## Search for a target effective electron mass among crystals of three elements

Calculations with revPBE+D3(BJ) in Quantum ESPRESSO, made for one candidate at a time, are used to identify which of 9 crystals of three elements has an effective electron mass of 0.24 mₑ, within 0.02 mₑ. The crystal structures were relaxed beforehand with PBE+D3(BJ).

The following table lists the band gap of each candidate, known from earlier calculations.

| candidate | structure | band gap (eV) |
|---|---|---|
| Al4PN3 | P-6m2 | 0.4 |
| HgPbS2 | R3m | 0.5 |
| MgGeO2 | P4mm | 1.6 |
| In4Se3S | P3m1 | 0.5 |
| MgPbO2 | P4mm | 1.8 |
| HgPbSe2 | R3m | 0.6 |
| Al4Se3S | P3m1 | 1.3 |
| BiSBr | Pnma | 2.0 |
| B4PN3 | P-6m2 | 0.3 |

Previous results show a trend within crystals of three elements: a larger band gap mostly goes with a larger effective electron mass. The search uses this to choose. For the first candidate, Al4PN3, the effective electron mass comes out as 0.09 mₑ. The value is below the target. Moving to a larger band gap, the search turns to HgPbSe2 (0.6 eV), which gives 0.94 mₑ. The value is above the target. Moving to a smaller band gap, the search turns to HgPbS2 (0.5 eV), which gives 0.23 mₑ. With this value inside the tolerance, the search is complete after three runs.